Question: which of the 11 crystals of space group R-3m has a mean nearest-neighbour distance of 2.401 Å, within 0.040 Å? The mean nearest-neighbour distance is calculated with r2SCAN+rVV10 in VASP 6.6.1, one candidate at a time.

The table gives the known mean atomic mass of each candidate.

| candidate | mean atomic mass (u) |
|---|---|
| NiCl2 | 43.2 |
| AuPd | 151.7 |
| CuO2 | 31.8 |
| LiYTe2 | 87.8 |
| PtTe | 161.3 |
| Y2B | 62.9 |
| NaCuBr2 | 61.6 |
| SnPbI4 | 138.9 |
| GaInTe2 | 109.9 |
| NaScO2 | 25.0 |
| Bi4Te3 | 174.1 |

Earlier results for crystals of space group R-3m show that those with a higher mean atomic mass mostly have a larger mean nearest-neighbour distance. This guides the choice among the candidates.

Starting with AuPd, the mean nearest-neighbour distance comes out as 2.824 Å.

Too high, so a crystal with a lower mean atomic mass is next: LiYTe2, with mean atomic mass 87.8 u. It gives 3.045 Å.

The result for LiYTe2 moved away from the target, against the rule of thumb. So mean atomic mass is not all that counts. The search continues. Since the last result is too high, the next candidate has a lower mean atomic mass: NaScO2, at 25.0 u, giving 2.200 Å.

The linear estimate for the mean atomic mass is about 39.9 u, and of the remaining candidates NiCl2 comes nearest, with 43.2 u. It gives 2.387 Å.

The target is 2.401 Å, and this crystal meets it. Total: four runs.